Calculations with r2SCAN in the unnamed code are used to find which of 10 films with (10-10) faces has an electron affinity of 0.656 eV. Candidates are taken one by one, and a deviation of up to 0.100 eV is accepted. The table below gives the band gap of every candidate, taken from earlier calculations.

| candidate | crystal structure | film | band gap (eV) |
|---|---|---|---|
| GaAs(10-10) | wurtzite | 13.8 Å | 1.3 |
| SiC(10-10) | wurtzite | 5.4 Å, H-capped | 3.9 |
| Mg2SnS3(10-10) | P-3m1 | 9.8 Å | 1.3 |
| CsCaBr3(10-10) | P6_3/mmc | 6.7 Å | 5.1 |
| AlAs(10-10) | wurtzite | 10.4 Å | 1.9 |
| CdSe(10-10) | wurtzite | 7.6 Å | 1.7 |
| H4NF(10-10) | P6_3mc | 11.3 Å | 6.4 |
| ZnO(10-10) | wurtzite | 11.4 Å | 1.3 |
| MgCdO2(10-10) | R-3m | 3.6 Å | 0.8 |
| SrNiO3(10-10) | P6_3mc | 4.6 Å | 1.5 |

Earlier results for films with (10-10) faces show that those with a larger band gap mostly have a smaller electron affinity. This guides the choice of the next candidate.

The first candidate is CdSe(10-10). Its electron affinity comes out as 4.220 eV. Too high. The search moves to a larger band gap and takes H4NF(10-10) (6.4 eV). Its result is 0.697 eV. The result meets the target value 0.656 eV. This crystal is the one sought, found after two runs.